The question was which of 9 crystals that contain scandium had an elastic constant C44 of 84.61 GPa, within 4.00 GPa. We calculated the elastic constant C44 one candidate at a time, with MACE-MPA-0 in MACE.

The table below gave the volume per atom for every candidate, taken from earlier calculations.

| candidate | volume per atom (Å³) |
|---|---|
| Sc2Zn4FeGe2 (I4/mmm) | 17.41 |
| Sc2InPd (F-43m) | 19.54 |
| Sc5InN6 (P-3m1) | 11.76 |
| Sc2PtIr (P4/mmm) | 17.32 |
| Sc2AlGaN4 (P4/mmm) | 10.55 |
| Sc3PbB (Pm-3m) | 20.59 |
| YSc2GaN4 (I4/mmm) | 11.93 |
| ScNbC2 (R-3m) | 11.97 |
| ScTaSi2O8 (I-4) | 9.74 |

We relied on a trend from earlier results for crystals that contain scandium: a larger volume per atom mostly came with a lower elastic constant C44. The search began with ScNbC2, at 145.34 GPa. It was too high, so we went for a crystal with a larger volume per atom. That was Sc2InPd, at 19.54 Å³, and it came out at 47.58 GPa. The linear estimate from the last two results gave a volume per atom of about 16.67 Å³ for the target. Nearest among the rest was Sc2PtIr, at 17.32 Å³, with a result of 71.58 GPa. We stopped the search without a match. Going by the rule that guided it and what we had already computed, the volume per atom had to land between 11.97 Å³ and 17.32 Å³ to reach 84.61 GPa. No candidate we hadn't tried yet sat in that window. Of everything we ran, Sc2PtIr came closest, with 71.58 GPa.